The task: find which of 8 tantalum-doped crystals reaches a maximum gap near the Fermi level of 0.43 eV, within 0.02 eV, calculating one candidate at a time with r2SCAN+D3(BJ) in VASP.

The distance to the site's neighbours of the candidates, taken from earlier calculations, is listed below.

```
candidate  crystal structure                      defect  mean distance to neighbours (Å)
InSe                P6_3/mmc  Ta-doped, cell of 32 atoms                            2.584
WMoTe2SeS                 Cm  Ta-doped, cell of 24 atoms                            2.646
WS2                 P6_3/mmc  Ta-doped, cell of 24 atoms                            2.432
MoS2                     R3m  Ta-doped, cell of 36 atoms                            2.436
TiSnSe2S2               P3m1  Ta-doped, cell of 24 atoms                            2.537
WMoSeS3                 P3m1  Ta-doped, cell of 24 atoms                            2.436
MoSeS                  P-6m2  Ta-doped, cell of 24 atoms                            2.444
GeSeS                   P3m1  Ta-doped, cell of 27 atoms                            2.520
```

In earlier results for tantalum-doped crystals, distance to the site's neighbours and maximum gap near the Fermi level mostly move in opposite directions, a larger distance to the site's neighbours coming with lower values of maximum gap near the Fermi level. The next candidate is chosen accordingly.

The search starts with Ta-doped GeSeS: 0.33 eV.

That is too low, so a crystal with a smaller distance to the site's neighbours comes next: Ta-doped MoS2, with 2.436 Å. It gives 0.77 eV.

This is more than the target, which points toward a larger distance to the site's neighbours. Ta-doped MoSeS, with 2.444 Å, gives 0.68 eV.

Of all three runs, the one closest to the goal was that of Ta-doped GeSeS, at 0.33 eV. By the results so far and the guiding rule, the crystal sought should have a distance to the site's neighbours between 2.444 Å and 2.520 Å, yet no candidate still untried lies there, and the search ends.